### Looking through crystals that contain copper for the right formation energy

The question was which of these 9 crystals that contain copper reaches a formation energy of -0.3879 eV/atom, give or take 0.0200 eV/atom. I worked through them one by one with r2SCAN in VASP 6.6.1. These are the candidates, each with its known mean atomic mass:

| candidate | structure | mean atomic mass (u) |
|---|---|---|
| CaCu2O2 | I4_1/amd | 39.83 |
| Ti2NbCo8Cu | Pmm2 | 60.30 |
| In3Cu2 | P-3m1 | 94.31 |
| In2Cu3Ge | Amm2 | 82.15 |
| Cu3PS4 | Pmn2_1 | 43.73 |
| CuAgS | Pnma | 67.83 |
| TiCu2Mo | P4mm | 67.73 |
| NiCu2 | fluorite | 61.93 |
| Cu3BiTe4 | C2/m | 113.75 |

I chose with one rule in mind: for crystals that contain copper, earlier results show the mean atomic mass and the formation energy mostly rise together, so a higher mean atomic mass points to a higher formation energy. I started with Ti2NbCo8Cu, whose formation energy came out at -0.0151 eV/atom. Too high. Next I took Cu3PS4, whose mean atomic mass is lower (43.73 u), and got -0.3896 eV/atom. That makes this the crystal I was after, matching -0.3879 eV/atom closely enough.